# Finding the biaxial strain in the (010) plane that gives Cd2TeS (Cm) the wanted minimum direct gap

The aim is to locate the biaxial strain in the (010) plane for which Cd2TeS (Cm) has a minimum direct gap of 0.586 eV, accurate to 0.020 eV, and GPAW calculations at the r2SCAN level serve this purpose. Calculations are available only at 0, +1, +2 and +3 %, so the answer has to be drawn from these settings.

The first run, at +3 %, gives 0.250 eV. A value that is too low at the very end of the range leaves only the settings on one side to be tried, and the search accordingly moved to +1 %, where the result was 0.471 eV. Linear estimation from the two most recent results places the target near 0.0 %. The closest setting on offer is 0 %, where the result is 0.574 eV. Since this meets the target of 0.586 eV within the tolerance, the search ended here, having required three runs in all.